Finding a crystal with a set minimum direct gap among crystals that contain sulfur

The goal is a minimum direct gap of 2.046 eV, to within 0.100 eV, among 9 crystals that contain sulfur. Candidates are calculated one after another with DD-RSH-CAM in VASP 6.6.1. Structures were relaxed beforehand with PBEsol. The candidates and their known mean atomic mass:

```
candidate,structure,mean atomic mass (u)
Ga2Au2TeS3,C2,95
K6SeS2,I4/mmm,42
Li6SeS2,I4/mmm,21
Ga2Cu2TeS3,C2,61
Li2ZnSiS4,I-4,29
Na6SeS2,I4/mmm,31
ZnAu2SiS4,I-4,77
Li2Ga2TeS3,C2,47
ZnCu2SiS4,I-4,44
```

The mean atomic mass serves as a guide here, since earlier results for crystals that contain sulfur show that a higher mean atomic mass mostly comes with a smaller minimum direct gap.

First run: Ga2Au2TeS3, giving 1.847 eV. Too low, so next comes a crystal with a lower mean atomic mass: ZnAu2SiS4, at 77 u. It gives 1.889 eV. Since that is too low, Li2Ga2TeS3, with a lower mean atomic mass of 47 u, is next. Result: 3.957 eV. Since that is too high, Ga2Cu2TeS3, with a higher mean atomic mass of 61 u, is next. Result: 2.015 eV. This crystal is the one sought, and the search ends here.